# Finding a crystal with a set formation energy among crystals that contain zirconium

We searched 13 crystals that contain zirconium for a formation energy of -1.6052 eV/atom within 0.1000 eV/atom, running r2SCAN+rVV10 in the unnamed plane-wave code on one candidate at a time. Each candidate's mean nearest-neighbour distance, taken from earlier calculations, is given in the table.

```
candidate    structure  mean nearest-neighbour distance (Å)
ZrNi              Cmcm                                2.631
ZrHf3O8            P-1                                2.060
Zr3TiNi4Ge4      P-43m                                2.484
ZrHfSn2O8         Pmmm                                2.069
Zr2TiPb3O9        Amm2                                2.062
ZrVO4               Pc                                1.890
Zr2GeSnO8          I-4                                1.920
ZrCoF6           Fm-3m                                2.005
ZrSiC2              Cm                                1.962
ZrTaNbRu3         P4mm                                2.716
Zr2TaS6           C2/m                                2.503
ZrSnS4           P-3m1                                2.569
ZrMoSe4          P-6m2                                2.617
```

The choice was guided by earlier results for crystals that contain zirconium: a larger mean nearest-neighbour distance mostly went with a higher formation energy.

For the first candidate, Zr2GeSnO8, the formation energy came out as -2.8443 eV/atom. The result was below the target, so ZrHfSn2O8 came next, at a larger mean nearest-neighbour distance of 2.069 Å. It gave -2.8563 eV/atom. Against the rule, the result for ZrHfSn2O8 was further from the target. Factors other than the mean nearest-neighbour distance played a part, and the search went on. Since the result was too low, we chose Zr2TaS6, with a larger mean nearest-neighbour distance of 2.503 Å. It gave -1.6425 eV/atom. This was the crystal being looked for, and the search ended there.